We sought which of 8 single layers has an electron affinity of 4.00 eV, within 0.03 eV, calculating the electron affinity one candidate at a time with PBEsol in CP2K. All calculations were carried out on structures that had been relaxed beforehand using PBE.

For each candidate, the table below gives the band gap obtained in earlier calculations.

```
candidate  band gap (eV)
Bi2SeS2              1.2
Sb2SeS2              1.7
Zr2TeSe3             0.2
P2SeS2               2.1
ZrSnF6               5.0
WS2                  1.8
As2SeS2              1.9
PtS2                 1.7
```

In earlier results for single layers, crystals with a larger band gap mostly had a smaller electron affinity, which guides the selection here.

We began with Sb2SeS2, whose electron affinity comes out as 3.84 eV.

The value lies below the target, and the next candidate, Bi2SeS2, has a smaller band gap of 1.2 eV. It yields 3.98 eV.

The target of 4.00 eV is met by Bi2SeS2, with 3.98 eV, after two runs.